## Finding the biaxial strain in the (100) plane at which GeS (Pnma) has a given minimum direct gap

We want the minimum direct gap of GeS (Pnma) to be 0.8 eV, within 0.1 eV. The question is which biaxial strain in the (100) plane gives this. Calculations with revPBE in PySCF answer it. The atomic positions and cells had already been relaxed with rev-vdW-DF2. The allowed settings are -2.4, -1.2, 0, +1.2 and +2.4 %. We cannot run a calculation at any other setting.

First, a run at +1.2 %. This gives 1.4 eV.
The value exceeds the target. A second point is needed to see the trend. At 0 % we get 1.2 eV.
Fit a straight line to the last two points. The target falls at about -2.4 %. So the next run is at -2.4 %. It gives 0.7 eV.
The target of 0.8 eV is reached within the tolerance. The search ends after three runs.